Dependence of the mean nearest-neighbour distance of NiPd (P4/mmm) on shear strain between [100] and [001]

A target mean nearest-neighbour distance of 2.6278 Å, with a tolerance of 0.0020 Å, is set for NiPd (P4/mmm). The required shear strain between [100] and [001] is located by calculations with PBE in GPAW. Only the settings 0, +1.2, +2.4 and +3.6 % are available for runs.

The first run, at 0 %, gives 2.6321 Å. The first run was made at one end of the available settings, and its value was too high. Only settings on one side remain, so +2.4 % was run next. It gave 2.6098 Å.

The results at 0 % and +2.4 % bracket the target. A run at +1.2 % is therefore made and yields 2.6209 Å. The search ends without a setting being found. The results for 0 % and +1.2 %, which are neighbours among the available settings, enclose 2.6278 Å, yet both lie outside the tolerance. 0 % comes closest, at 2.6321 Å. By linear interpolation, 2.6278 Å would be reached at about +0.5 %.